## Finding the biaxial strain in the (0001) plane that gives W2TeSeS2 (P3m1) a chosen mean nearest-neighbour distance

Goal: a mean nearest-neighbour distance of 2.4751 Å for W2TeSeS2 (P3m1), within 0.0008 Å, by choosing the biaxial strain in the (0001) plane. Method: MACE-MPA-0+D3(BJ), run in MACE 0.3.16. Runs are available only at -3, -2, -1 and 0 %.

The search starts at 0 %, which gives 2.4904 Å. So far the value is too high. We know that stretching a crystal usually moves its atoms apart. The search therefore moves to -1 %. The result is 2.4848 Å. A linear estimate from the last two runs points to about -2.7 %. The closest setting we can use is -3 %. The result there is 2.4753 Å. This falls within the tolerance. No further runs are needed.